We want the biaxial strain in the (001) plane at which the density of MgZnCd2Se4 (I-4) comes to 4.838 g/cm³, give or take 0.009 g/cm³. Calculations with PET-OMat-S in UPET should tell us. We can run the calculations at -2.4, -1.2, 0, +1.2 and +2.4 % and at no other settings.

Our first run is at 0 %. It comes out at 4.767 g/cm³. So far the result is too low. We know that stretching a crystal usually lowers its density, so that points to -1.2 % as the next setting. It gives 4.811 g/cm³. A straight line through the last two runs reaches the target at about -1.9 %. The nearest available setting is -2.4 %, which gives 4.858 g/cm³. No setting hits the target. The target of 4.838 g/cm³ falls between the results for -2.4 % and -1.2 %, but neither lands within the tolerance. The closest is -2.4 %, at 4.858 g/cm³. A straight line between the two puts the target at roughly -1.9 %.

The table below lists every run from this memo in the order it was carried out.

| strain (%) | density (g/cm³) |
|---|---|
| 0 | 4.767 |
| -1.2 | 4.811 |
| -2.4 | 4.858 |